For Mo (bcc), we look for the share of Mo replaced by Ta at which the volume per atom equals 16.512 Å³ to within 0.070 Å³. Each run uses EAM in LAMMPS 22 Jul 2025. Only the settings 0, 37.5, 50, 75 and 100 % can be computed, and the search is restricted to them.

Starting from 75 %, the calculation returns 17.303 Å³. This is too high, and one run does not show which way to go. A second run at 50 % gives 16.724 Å³. Drawing a straight line through the last two points gives about 41 %. The nearest setting we can use, 37.5 %, yields 16.392 Å³. The search ends without a match. Settings 37.5 % and 50 % are neighbours, and their results enclose 16.512 Å³, yet both fall outside the tolerance. Closest is 37.5 % at 16.392 Å³. Linear interpolation puts the target near 42 %.